Sought is a crystal among 17 crystals that contain arsenic whose effective hole mass is 0.131 mₑ (within 0.010 mₑ). Candidates are calculated one after the other with LAK, using VASP. The crystal structures had been relaxed with PBE before these calculations.

For reference, band gap is listed below for all candidates, taken from calculations made earlier.

| candidate | band gap (eV) |
|---|---|
| In3AsP2 (I-4m2) | 1.036 |
| Al5Sb3As2 (I-4m2) | 1.627 |
| Al2InSbAs2 (Cm) | 1.430 |
| Al2In2Sb2AsP (Pmm2) | 0.730 |
| Al2Ga3As5 (I-4m2) | 1.644 |
| Ga4In2As3P3 (P3m1) | 0.381 |
| CaIn2AsP (P6_3mc) | 0.814 |
| BiSbAs2O10 (P-1) | 1.478 |
| AlGaIn3As5 (Cm) | 0.784 |
| Ga4InAs5 (R3m) | 0.551 |
| Al5AsP4 (R3m) | 2.034 |
| Al2GaSb2As (P3m1) | 0.709 |
| AlGa4As5 (R3m) | 1.255 |
| Al6GaAs6P (Imm2) | 2.091 |
| Al2In2AsP3 (R3m) | 2.086 |
| Al3GaSb2As2 (Fmm2) | 1.081 |
| Al3In3Sb2AsP3 (P31m) | 0.520 |

For crystals that contain arsenic, earlier results indicate that the effective hole mass is mostly larger when the band gap is larger. This trend was applied when selecting candidates.

The first candidate is Al3GaSb2As2, for which 0.196 mₑ is obtained. The value lies above the target, and a candidate with a smaller band gap is taken: In3AsP2 (1.036 eV), which gives 0.168 mₑ. With the result above the target, AlGaIn3As5 is calculated next, as its band gap of 0.784 eV is smaller. This yields 0.128 mₑ. Since the result lies within the tolerance of the target, the search among the crystals is ended here, after three runs.